Question: which of the 11 crystals that contain nitrogen has a mean nearest-neighbour distance of 2.234 Å, within 0.010 Å? The mean nearest-neighbour distance is calculated with PET-MAD-S 1.6+D3(BJ) in UPET, one candidate at a time.

Known in advance, the mean atomic mass of every candidate:

| candidate | structure | mean atomic mass (u) |
|---|---|---|
| Zr3N4 | I-43d | 47.1 |
| AlBAsN | P-6m2 | 31.7 |
| Si3Ge3N8 | Pm | 29.6 |
| AlIn2N3 | P3m1 | 49.8 |
| MoGeN2F4 | Amm2 | 34.1 |
| Y2AlGa2InN6 | P1 | 45.3 |
| Sc2BiN3 | Immm | 56.8 |
| Si3Sn3N8 | P-6 | 39.5 |
| Zr3N4 | Fd-3m | 47.1 |
| Al3In2N5 | R3m | 38.1 |
| AlGa4N5 | R3m | 37.6 |

For crystals that contain nitrogen, earlier results indicate that mean atomic mass and mean nearest-neighbour distance mostly rise together: a higher mean atomic mass usually means a larger mean nearest-neighbour distance. The next candidate is picked on this basis. First candidate: Si3Sn3N8, with a mean nearest-neighbour distance of 1.814 Å. Too low. Next candidate, higher in mean atomic mass: Sc2BiN3 (56.8 u), with 2.238 Å. The target is 2.234 Å, and this crystal meets it. Total: two runs.